At which biaxial strain in the (100) plane does the density of MgZn4O5 (Cm) come to 4.982 g/cm³, within 0.010 g/cm³? Calculations with SevenNet-l3i5 in SevenNet answer this. Runs are possible at -2, -1, 0, +1 and +2 % only.

Starting at -1 %, the calculation gives 4.963 g/cm³.

The current value is too low. It is known that stretching a crystal usually lowers its density. This points the search to -2 %, and the run there gives 5.011 g/cm³. No available setting meets the target of 4.982 g/cm³. It lies between the results for the neighbouring settings -2 % and -1 %, neither of which comes close enough. The nearer one, -1 %, gives 4.963 g/cm³, and linear interpolation places the target near -1.4 %.